**Finding the pressure that gives KLiSn4Cl10 (I422) a chosen band gap**

Using r2SCAN in VASP, we look for the pressure that brings the band gap of KLiSn4Cl10 (I422) to 3.10 eV, within 0.01 eV. The set of allowed settings is limited to 0, 1.5, 3 and 4.5 GPa.

We start at 1.5 GPa. This gives 3.17 eV.

The value is above the target. With only one run, the direction is not yet known, so we try 4.5 GPa next, which gives 3.04 eV.

Following a straight line through the last two points, the target should lie near 3.1 GPa. So the next run is at 3 GPa, the closest setting, and gives 3.10 eV.

This is within the tolerance, so the search ends after three runs.

The following table shows each of the runs described above, in chronological order.

| pressure (GPa) | band gap (eV) |
|---|---|
| 1.5 | 3.17 |
| 4.5 | 3.04 |
| 3 | 3.10 |